Which of 15 crystals of two elements has a maximum zone-centre phonon frequency without LO shift of 653.86 cm⁻¹, within 20.00 cm⁻¹? To answer this, the candidates are calculated one at a time with PBE in ABINIT 10.8.3.

Earlier calculations give the bulk modulus for every candidate. They are listed below.

| candidate | bulk modulus (GPa) |
|---|---|
| SiC (wurtzite) | 213 |
| PbS (rock salt) | 53 |
| GaAs (zinc blende) | 61 |
| NbMo (CsCl type) | 216 |
| AlN (wurtzite) | 196 |
| LiAg2 (P-3m1) | 60 |
| CdSe (zinc blende) | 45 |
| CdS (rock salt) | 72 |
| AlSb (zinc blende) | 49 |
| CaF2 (fluorite) | 78 |
| SrF2 (fluorite) | 65 |
| SiGe (P-6m2) | 72 |
| InN (wurtzite) | 121 |
| GaN (wurtzite) | 172 |
| InP (zinc blende) | 59 |

Among crystals of two elements, the bulk modulus and the maximum zone-centre phonon frequency without LO shift mostly rise together. So a higher bulk modulus points to a higher maximum zone-centre phonon frequency without LO shift. This guides the next choice.

The first candidate is CaF2. Its maximum zone-centre phonon frequency without LO shift comes out as 306.95 cm⁻¹. The result is too low. The next candidate is GaN, with a higher bulk modulus of 172 GPa. It gives 656.41 cm⁻¹. The value is close enough to 653.86 cm⁻¹. This crystal is therefore the answer.